**Zn4Ni3Cu (I4/mmm): reaching a target mean nearest-neighbour distance by varying the biaxial strain in the (001) plane**

The question here is at which biaxial strain in the (001) plane the mean nearest-neighbour distance of Zn4Ni3Cu (I4/mmm) reaches 2.5118 Å, within 0.0004 Å. Calculations with r2SCAN in VASP 6.6.1 answer it. Keep in mind that we can only run the calculations at -0.8, 0, +0.8 and +1.6 %, so the answer has to be one of those settings.

The first run, at 0 %, gives 2.5177 Å. This is above the target. With only one point it is not clear in which direction to move, so I tried +0.8 % next, which gives 2.5158 Å. Still not there, although the change went the right way. The next setting is +1.6 %, further on, and it gives 2.5116 Å. That is close enough to 2.5118 Å, so no further runs were needed.